## Which of the crystals that contain silicon has the wanted effective electron mass

Our target is an effective electron mass of 2.1 mₑ, with a tolerance of 0.1 mₑ, somewhere among 10 crystals that contain silicon. We calculate the candidates one by one with LDA in SIESTA 5.4.2. The relaxation of the structures was carried out with PBEsol, before the calculations reported here.

The following table gives the minimum direct gap for each candidate, as obtained in earlier calculations.

| candidate | minimum direct gap (eV) |
|---|---|
| Sc2ZnSiO6 (P2_1/c) | 4.32 |
| Si2GeSnO8 (Pm) | 2.11 |
| ScInSi2O7 (C2) | 3.49 |
| ZrSiO4 (I4_1/a) | 4.21 |
| Al2Ga2SiO8 (C2/m) | 3.37 |
| Si3SnC4 (Amm2) | 1.29 |
| SiGeSn2O8 (Cmmm) | 1.16 |
| Zn2SiO4 (I-42d) | 2.95 |
| HfSi2C3 (P3m1) | 0.96 |
| SiGeSn2O8 (I-4) | 1.41 |

For crystals that contain silicon, earlier results suggest that the effective electron mass is mostly larger when the minimum direct gap is larger. The choice of candidates follows this trend.

For the first candidate, Si2GeSnO8, the calculation gives 0.3 mₑ. The result is below the target. We move to a crystal with a larger minimum direct gap, Sc2ZnSiO6 at 4.32 eV, and obtain 2.1 mₑ. This is the crystal the search was looking for.